We run UPET with PET-OMat-S on Si2Ge (C2/m) and change the share of Ge replaced by Sn until the density lands on 3.3 g/cm³, within 0.1 g/cm³. The settings we can actually compute are 0, 25, 50, 75 and 100 %, and that is the full list.

We start at 25 % and get 3.5 g/cm³. We're above the target, but with a single run we can't tell which direction helps. So we run at 75 % and get 3.8 g/cm³. The last step takes us further off, so we switch sides and run 0 %. It gives 3.3 g/cm³. That is within the tolerance, so we stop here after three runs.

This table collects the runs described above, in the order we did them.

| share replaced (%) | density (g/cm³) |
|---|---|
| 25 | 3.5 |
| 75 | 3.8 |
| 0 | 3.3 |